## Setting the share of Mo replaced by Zr for a target formation energy in WMo3Se8 (Pmm2)

We look for the share of Mo replaced by Zr that gives WMo3Se8 (Pmm2) a formation energy of -0.8209 eV/atom, within 0.0200 eV/atom, using rev-vdW-DF2 calculations in VASP 6.6.1. The available runs cover 0, 33.3, 66.7 and 100 % and nothing in between.

Starting from 33.3 %, the calculation gives -0.7216 eV/atom. The value is above the target. One point gives no direction, so we try 100 % next and get -0.9879 eV/atom. Drawing a straight line through the last two points puts the target near 58 %. The closest setting we can use is 66.7 %, and it yields -0.8250 eV/atom. With the target reached within the tolerance, no further runs are needed. In total the search took three runs.